TaNbO4 (Pmmm): finding the pressure that gives the wanted lattice parameter c

Question: at which pressure does the lattice parameter c of TaNbO4 (Pmmm) reach 6.98 Å, within 0.01 Å? Calculations with r2SCAN in VASP 6.6.1 are used to find out. The available settings are 0, 3, 6 and 9 GPa, and no others can be run.

The first setting tried is 0 GPa, which gives 7.01 Å. Current value too high. As pressure usually shortens the lattice parameters, 6 GPa is the setting to try now. It gives 6.96 Å. On a linear estimate the target lies at about 3.6 GPa. The closest setting that can be run is 3 GPa: 6.98 Å. Target reached, and the search ends after three runs.